**Crystals that contain calcium with a given band gap**

This entry searches 13 crystals that contain calcium for a band gap of 2.29 eV within 0.20 eV. Each candidate is calculated in turn with r2SCAN in the unnamed code. The following values of volume per atom come from earlier calculations on the candidates.

```
candidate    structure  volume per atom (Å³)
Ca2AgAuSb4       P-4m2                25.339
BaCaSn2O6       P4/mmm                13.513
CaHgCl3            R3c                28.563
CaPb2         P6_3/mmc                32.188
CaAlGe           P-6m2                22.834
CaZnC2O6           R-3                10.702
CaSn3       Cu3Au type                26.590
Sr2Ca2Sb2O        Imm2                28.367
CaHgGeSe3          P-6                31.496
CaCuP         P6_3/mmc                18.324
Ca2GaSbO6       P4/mmm                11.820
CaZn3F8          Pm-3m                11.064
Ca2TaAlO6        Fm-3m                11.274
```

Earlier results for crystals that contain calcium show that those with a larger volume per atom mostly have a smaller band gap. This trend guides the choice of candidates, and it applies only to crystals that contain calcium.

The search begins with CaAlGe, whose band gap comes out at 0.00 eV.

This is too low, so a crystal with a smaller volume per atom is next: Ca2GaSbO6, with 11.820 Å³. It gives 2.05 eV.

The result falls short of the target. Next is CaZn3F8, whose volume per atom is smaller at 11.064 Å³, and it gives 4.62 eV.

This is too high, so a crystal with a larger volume per atom is next: Ca2TaAlO6, with 11.274 Å³. It gives 4.15 eV.

The search did not find the wanted crystal. Its volume per atom should fall between 11.274 Å³ and 11.820 Å³, going by the rule followed and the results from four runs. No candidate left untried lies in that interval. The closest result was for Ca2GaSbO6, with 2.05 eV.